Problem: at which pressure does the volume per atom of Ga2O3 (C2/m) reach 10.612 Å³, within 0.020 Å³? I answer this with PBE calculations in VASP. The settings available to me are 0, 1.5, 3 and 6 GPa, and nothing in between.

At 0 GPa I obtain 11.004 Å³.

With the value too high, I use the fact that pressure lowers the volume per atom and pick 3 GPa next. This gives 10.799 Å³.

A linear estimate from the last two runs puts the target at about 5.7 GPa. I use the nearest setting, 6 GPa, and obtain 10.611 Å³.

This satisfies the tolerance, so no further run is needed.

Here is the full list of runs, kept in the order I ran them.

| pressure (GPa) | volume per atom (Å³) |
|---|---|
| 0 | 11.004 |
| 3 | 10.799 |
| 6 | 10.611 |